Using LDA in FLEUR MaX-R8.1, I searched for the biaxial strain in the (0001) plane at which the Fermi velocity of NbVC2 (P-6m2) equals 3.58 ×10⁵ m/s, within a tolerance of 0.04 ×10⁵ m/s. For the structures themselves, I relied on an earlier relaxation with PBEsol. Runs are possible only at the following settings: -3, -2, -1 and 0 %.

The first run, at 0 %, gave 4.33 ×10⁵ m/s. With the extreme setting of the first run giving too high a result, every remaining candidate lay on a single side of it. Of these, −1 % was tried next, and the calculation returned 4.01 ×10⁵ m/s. On a straight line through the two latest runs, the target falls at about −2.3 %. The run at −2 %, the closest available, gave 3.69 ×10⁵ m/s. The last step went the right way but not far enough, so I went further, to −3 %. It gave 3.51 ×10⁵ m/s. No setting meets the requirement. The target of 3.58 ×10⁵ m/s lies between the results for −3 % and −2 %, which are neighbouring settings, but neither result is within the tolerance. The closer of the two is −3 %, with 3.51 ×10⁵ m/s. A straight line between the two results reaches 3.58 ×10⁵ m/s at about −2.6 %.